Finding the thickness of a film with (11-20) faces that gives B2PN (P3m1) the wanted mean nearest-neighbour distance

Here's a search for the thickness of a film with (11-20) faces at which B2PN (P3m1) has a mean nearest-neighbour distance of 1.632 Å (tolerance 0.003 Å). All runs are PBEsol, done in the unnamed code. For reference, the setup only allows runs at 5.8, 7.2, 8.6 and 10.1 Å.

I started at 5.8 Å and got 1.567 Å. Since the first run used an extreme setting and its value was too low, the search can only move one way from there. The next run, with 8.6 Å, gave 1.626 Å. That moved the right way but not far enough, so the next run is further on, at 10.1 Å. It gives 1.634 Å. That sits within the tolerance of the target, so no further runs are needed. Total: three runs.